For MoSe2 (single layer), the share of Se replaced by S is varied until the band gap is 1.60 eV within 0.01 eV. All runs use PBEsol in PySCF. All calculations used structures relaxed earlier with PBE. No settings other than 0, 33.3, 66.7, 83.3 and 100 % are available for runs.

Starting at 33.3 % gives 1.53 eV. Too low. With one run the direction is unknown, so a second run is made at 66.7 %: 1.60 eV. This is within the tolerance. The search is complete after two runs.